The thickness of a film with (11-20) faces needed for a target ionisation energy in GaInP2 (P3m1)

We want the thickness of a film with (11-20) faces at which GaInP2 (P3m1) has an ionisation energy of 5.69 eV, to within 0.02 eV. To find it we run PBEsol+D3 in GPAW 26.7.0 at several settings. Keep in mind that the geometries were taken from an r2SCAN relaxation done beforehand. Calculations can be done at 4, 6, 8 and 10 Å, and at no other setting.

A first calculation at 8 Å yields 5.45 eV. We are below the target and do not yet know which way to move. So the next run is at 10 Å, which gives 5.32 eV. The value moved away from the target, so we switch sides and run at 6 Å. The result is 5.57 eV. The last step went the right way but not far enough, so we go further, to 4 Å. It gives 5.68 eV. That is close enough to 5.69 eV to count, so the search ends after four runs.